# Finding the strain along [100] under uniaxial stress at which BaTiO3 (P4mm) reaches the wanted mean nearest-neighbour distance

Goal: the strain along [100] under uniaxial stress at which the mean nearest-neighbour distance of BaTiO3 (P4mm) reaches 2.0746 Å, within 0.0010 Å. Calculations with PBEsol in the unnamed plane-wave code answer this. Runs are possible only at -2, -1, 0, +1 and +2 %.

Run 1 at 0 % gives 2.0838 Å.

It is known that stretching a crystal usually moves its atoms apart. With the value too high, the next setting is −1 %, and it gives 2.0781 Å.

By a straight line through the last two points, the target lies near −1.6 %. At −2 %, the closest available, the result is 2.0720 Å.

Neither −2 % nor −1 %, adjacent among the available settings, comes within tolerance of the target, although 2.0746 Å lies between their results. The nearer one is −2 % (2.0720 Å). Interpolating linearly, the target would be reached at about −1.6 %.